## A search for a wanted basal-plane product of resistivity and mean free path among crystals that contain magnesium

The task is to find, among 8 crystals that contain magnesium, a crystal with a basal-plane product of resistivity and mean free path of 9.21 ×10⁻¹⁶ Ω m². The tolerance is 0.10 ×10⁻¹⁶ Ω m². The calculations use PBE in VASP, one candidate at a time. The following table lists the volume per atom of the candidates. Each value is taken from earlier calculations.

```
candidate	structure	volume per atom (Å³)
Li5Mg	P-62m	20.2
MgB2	P6/mmm	9.6
MgCd2Ag3	P-3m1	19.1
LiMg	P4/mmm	20.2
Mg2CdAg3	P-3m1	18.8
Li2Mg	I4/mmm	20.0
Li2MgAg3	P-3m1	17.0
LiMg5	P-62m	22.2
```

Earlier results for crystals that contain magnesium help here. In them, volume per atom and basal-plane product of resistivity and mean free path mostly increase together. The choice of candidate follows from this.

We start with MgCd2Ag3. The calculation gives 10.06 ×10⁻¹⁶ Ω m². This is above the target. A smaller volume per atom should help. Li2MgAg3 has a volume per atom of 17.0 Å³, and its result is 9.76 ×10⁻¹⁶ Ω m². The result is too high. The search moves to a smaller volume per atom. The next candidate is MgB2, at 9.6 Å³. It yields 8.45 ×10⁻¹⁶ Ω m². The closest result of the search was 9.76 ×10⁻¹⁶ Ω m², found for Li2MgAg3. By the guiding rule and the values obtained, the wanted volume per atom lies between 9.6 Å³ and 17.0 Å³. None of the untried candidates reaches that range. The search ends at this point.